This page tracks a search: what biaxial strain in the (001) plane brings the volume per atom of Ni3RuSi2Ge2 (Pm) to 12.9 Å³, to within 0.1 Å³? The calculations use PBEsol in VASP. We can run the calculations only at -3, -2, -1 and 0 %.

Starting at -2 %, we obtain 12.6 Å³.
So far the result is too low. We know that stretching a crystal usually gives it more volume, so the next run uses -1 % and gives 12.7 Å³.
Since the last step helps but is too small, we go on to 0 % and obtain 12.9 Å³.
This lies within the tolerance, so the search stops here after three runs.